**Required biaxial strain in the (001) plane for a target volume per atom in InP (zinc blende)**

The volume per atom of InP (zinc blende) depends on the biaxial strain in the (001) plane. Target: 26.21 Å³, tolerance 0.05 Å³. Each run is a PBE calculation in VASP 6.6.1. We can run at -2, -1, 0, +1 and +2 % and at no other setting.

We begin at 0 % and get 26.45 Å³. It is known that stretching a crystal usually gives it more volume. The value is too high, so -2 % is the next setting. It gives 25.93 Å³. A straight line through the last two runs reaches the target at about -0.9 %. The nearest available setting is -1 %. It gives 26.19 Å³. The result is close enough to 26.21 Å³. The search ends here, after three runs.

All runs are listed below in the order they were made.

```
strain (%)  volume per atom (Å³)
0                          26.45
-2                         25.93
-1                         26.19
```